Which of 15 crystals of space group Cm has a band gap of 1.587 eV, within 0.090 eV? We answer this one candidate at a time. Each calculation uses PBE0@PBE in GPAW. The structures used here come from a relaxation with r2SCAN. The following table shows the mean atomic mass for each candidate. These values are known in advance.

| candidate | mean atomic mass (u) |
|---|---|
| MgCd4HgSe3S3 | 84 |
| Al4GaAs5 | 55 |
| ZnCd9Hg2S12 | 78 |
| ZrSi2Ge4SnO16 | 34 |
| Zn2Cd9HgS12 | 72 |
| Na3Y3Se5S | 64 |
| Al3SbAs2 | 59 |
| B4PN3 | 15 |
| Mg2Zn2SeS3 | 44 |
| AlGaInP3 | 51 |
| Pb6Te3SeS2 | 147 |
| MgCd4HgSe4S2 | 88 |
| Zn3CdHg2S6 | 75 |
| Cd3HgS4 | 83 |
| Ge2Bi2Te3S2 | 112 |

Earlier results for crystals of space group Cm show a pattern. Those with a higher mean atomic mass mostly have a smaller band gap. This guides the choice. The search begins with Na3Y3Se5S. It gives 3.601 eV. This is too high. So a crystal with a higher mean atomic mass comes next. That is Pb6Te3SeS2, with a mean atomic mass of 147 u. It gives 1.567 eV. This matches the target of 1.587 eV. The crystal sought is found after two runs.